**Finding the strain along [001] under uniaxial stress at which Y3Si6N11 (P4bm) reaches a target uniaxial stress**

We sought the strain along [001] under uniaxial stress at which the uniaxial stress of Y3Si6N11 (P4bm) reaches -5.92 GPa, within 0.60 GPa, using MACE-MPA-0+D3(BJ) calculations in MACE. Within this study, runs can be made at -2, -1, +1 and +2 % and at no other setting.

We started at +1 %, which gives 2.84 GPa. At this stage the result was too high. It is known that more stretching needs more tensile stress, so -1 % was chosen next, giving -2.91 GPa. Linear estimation from the last two results places the target near -2.0 %, so we ran -2 %, which yields -5.91 GPa. The result agrees with the target of -5.92 GPa within the tolerance, so the search stopped here.